Searching among crystals that contain boron for a wanted degree of spin polarisation near the Fermi level

We search 9 crystals that contain boron for a degree of spin polarisation near the Fermi level of 8.89 %, within 2.00 %, running WC in FLEUR MaX-R8.1 for one candidate at a time. All structures used here come from a prior relaxation with PBE. The table below gives the known mean atomic mass of every candidate.

| candidate | mean atomic mass (u) |
|---|---|
| FeCoB2 (I-4m2) | 34.10 |
| CoNi2PtB2 (Fmm2) | 65.50 |
| FeNiB2 (I-4m2) | 34.04 |
| FeNiB (Fmmm) | 41.78 |
| MnMoB2 (I4_1md) | 43.13 |
| CoBC (P-6m2) | 27.25 |
| MnCoNi2B2 (Fmm2) | 42.15 |
| FeCoNi2B2 (Fmm2) | 42.30 |
| FeMoB2 (I4_1md) | 43.35 |

Among crystals that contain boron, a higher mean atomic mass has mostly gone with a lower degree of spin polarisation near the Fermi level in earlier results, and this guides which candidate we try.

Candidate one: FeCoB2. Result: 46.63 %. That result is too high, so a crystal with a higher mean atomic mass comes next: FeMoB2, whose mean atomic mass is 43.35 u. It gives 25.85 %. The last value is too high. A higher mean atomic mass points to CoNi2PtB2, at 65.50 u, which gives 9.58 %. That matches the target within the tolerance. This crystal is the one we were looking for.